Here the target is a mean nearest-neighbour distance of 2.0306 Å for B4SbAsP2 (Pmm2), within 0.0006 Å, and the quantity we vary is the share of Sb replaced by Bi. Calculations are done with r2SCAN in VASP. Keep in mind that calculations are available only at 0, 33.3, 66.7 and 100 %, so the answer has to be one of these settings.

A first run at 100 % gives 2.0431 Å. Result of the first run, at an extreme setting: too high. Settings on one side are therefore excluded, and 33.3 % is run next. It gives 2.0342 Å. A linear estimate from the last two points puts the target near 6 %. We take the closest setting, 0 %, and obtain 2.0307 Å. This is within the tolerance, so the search stops here.

For reference, here are all the runs in the order they were carried out.

```
share replaced (%)  mean nearest-neighbour distance (Å)
100                                              2.0431
33.3                                             2.0342
0                                                2.0307
```